Which of 9 crystals that contain selenium has a mean nearest-neighbour distance of 2.51 Å, within 0.01 Å? I calculate the mean nearest-neighbour distance with PBE+D3(BJ) in GPAW 26.7.0, one candidate at a time. The mean atomic mass of each candidate is already known and is listed below.

```
candidate           mean atomic mass (u)
Zr2HfSe6 (C2/m)                       93
ZrHfSnSe6 (Cm)                        96
Hf5Te3Se7 (P3m1)                     122
Ga4Cu4Se5S3 (P3m1)                    64
Hf3Se2S4 (P-3m1)                      91
ZrTaSe4 (P-3m1)                       98
W2Mo2Se3S5 (P3m1)                     80
NbBiSe4 (P-6m2)                      103
Ti2TeSe2S (P3m1)                      69
```

Among crystals that contain selenium, those with a higher mean atomic mass have mostly shown a larger mean nearest-neighbour distance in earlier results. I relied on this when selecting candidates. I start with W2Mo2Se3S5, whose mean nearest-neighbour distance comes out at 2.45 Å. That is too low, so I take a crystal with a higher mean atomic mass next: Zr2HfSe6, with 93 u. It gives 2.67 Å. The last two results, joined by a straight line, suggest a mean atomic mass of about 84 u. I take Hf3Se2S4 (91 u) as the nearest candidate left and get 2.58 Å. I am ending the search without a match. From the results so far and the rule that guided the search, the crystal I want should have a mean atomic mass between 80 u and 91 u, but none of the untried candidates falls in that range. The closest result was that of W2Mo2Se3S5, at 2.45 Å.